We look for the pressure that brings the density of SrIBr (P4/nmm) to 4.40 g/cm³, within 0.01 g/cm³, using PBE calculations in GPAW. The accessible settings are limited to 0, 0.5, 1 and 1.5 GPa.

The search starts at 1 GPa, which gives 4.32 g/cm³. The result so far is too low. As pressure raises the density, the search moves to 1.5 GPa, which yields 4.40 g/cm³. This lies within the tolerance of the target, so no further run is needed. Total: two runs.